An effective hole mass of 0.35 mₑ is wanted, within 0.03 mₑ. The candidates are 15 crystals that contain selenium. Each is calculated in turn, with r2SCAN+D3(BJ) in VASP 6.6.1.

Values of minimum direct gap from earlier calculations are available for all candidates. They are shown here.

```json
[
  {"candidate": "In2TeSe (P-6m2)", "minimum direct gap (eV)": 0.400},
  {"candidate": "Ga2In2Se3S (P3m1)", "minimum direct gap (eV)": 1.076},
  {"candidate": "Ga4TeSe3 (P3m1)", "minimum direct gap (eV)": 1.015},
  {"candidate": "Pt4SeS7 (P3m1)", "minimum direct gap (eV)": 0.950},
  {"candidate": "BiSb3Te2Se4 (Pm)", "minimum direct gap (eV)": 0.676},
  {"candidate": "AlAuSe2 (I-42d)", "minimum direct gap (eV)": 0.672},
  {"candidate": "GeSnSe2S2 (P3m1)", "minimum direct gap (eV)": 0.950},
  {"candidate": "Sb4Te4SeS (Cm)", "minimum direct gap (eV)": 0.563},
  {"candidate": "MoSeS (Pm)", "minimum direct gap (eV)": 1.250},
  {"candidate": "W4Se5S3 (P3m1)", "minimum direct gap (eV)": 1.081},
  {"candidate": "WMoSe2S2 (P-3m1)", "minimum direct gap (eV)": 1.397},
  {"candidate": "ZrSn3Se4S4 (P-3m1)", "minimum direct gap (eV)": 1.359},
  {"candidate": "W2SeS3 (Pm)", "minimum direct gap (eV)": 1.761},
  {"candidate": "WSeS (P3m1)", "minimum direct gap (eV)": 1.220},
  {"candidate": "NbSeSBr2 (C2/m)", "minimum direct gap (eV)": 1.230}
]
```

The choice is guided by earlier results for crystals that contain selenium. In these, a larger minimum direct gap mostly went with a larger effective hole mass. For Sb4Te4SeS, taken first, an effective hole mass of 0.27 mₑ is found. The result is too low. A larger minimum direct gap is therefore sought. AlAuSe2 is chosen (0.672 eV), and it gives 0.29 mₑ. A straight line through the last two results puts the target at a minimum direct gap of about 0.999 eV. Of the crystals left, Ga4TeSe3 comes nearest, with 1.015 eV. It gives 0.29 mₑ. The value is too low. The next candidate, Ga2In2Se3S, has a larger minimum direct gap (1.076 eV). For it, 0.37 mₑ is obtained. This is the crystal that was looked for, and the search ends.